We want the lattice parameter a of Sr3MgNb2O9 (P-3m1) to be 5.6420 Å, within 0.0020 Å. The question is which share of Sr replaced by Pb gives this. Calculations with r2SCAN+rVV10 in the unnamed code answer it. Only the following settings can be computed: 0, 33.3, 66.7 and 100 %.

At 33.3 %, the first calculation gives 5.6578 Å.
The value is above the target. We do not yet know the direction. A second run at 66.7 % gives 5.6598 Å.
The value moved away from the target. We therefore try 0 % instead. It gives 5.6422 Å.
This meets the target of 5.6420 Å within the tolerance. The search took three runs.

For reference, the runs are listed below in the order in which they were made.

| share replaced (%) | a (Å) |
|---|---|
| 33.3 | 5.6578 |
| 66.7 | 5.6598 |
| 0 | 5.6422 |